## Screening of films with (100) faces that contain phosphorus for a target electron affinity

The question was which of 11 films with (100) faces that contain phosphorus would reach an electron affinity of 4.04 eV, to within 0.06 eV. To answer it, the electron affinity was calculated for one candidate after another with r2SCAN, using VASP. Before these calculations, all structures had been relaxed with PBE.

The table below lists the band gap of each candidate, taken from earlier calculations.

```
candidate        crystal structure    film  band gap (eV)
In5As4P(100)                 I-4m2   8.7 Å            1.1
BaFe2P2O8(100)                 P-1  12.1 Å            0.3
Li3PS4(100)                  I-42m  14.0 Å            2.3
Al4GaP5(100)                 I-4m2   3.9 Å            2.5
Ga5Sb2As2P(100)               Imm2   8.3 Å            1.2
LiBeP(100)                  P4/nmm   9.0 Å            1.7
Al3Sb2P(100)                 I-4m2  10.6 Å            0.6
Ga5As2P3(100)                I-4m2   4.0 Å            2.0
GaIn4As3P2(100)               Imm2   6.4 Å            0.7
Al5As4P(100)                  Imm2   8.0 Å            1.6
BaZnPF(100)                 P4/nmm   8.3 Å            1.5
```

Earlier results showed a trend for films with (100) faces that contain phosphorus: those with a larger band gap mostly had a smaller electron affinity. This guided which candidate was tried.

The first candidate was Ga5As2P3(100), with a calculated electron affinity of 3.49 eV.

Since the result was below the target, I moved to a smaller band gap and took BaZnPF(100) (1.5 eV). This gave 2.42 eV.

The result for BaZnPF(100) moved away from the target, against the rule of thumb, which showed that the band gap was not all that mattered. The search continued. To bring the value up, a candidate with a smaller band gap was needed. The choice was BaFe2P2O8(100), at 0.3 eV, and its result was 4.09 eV.

This crystal was therefore the one sought, found after three runs.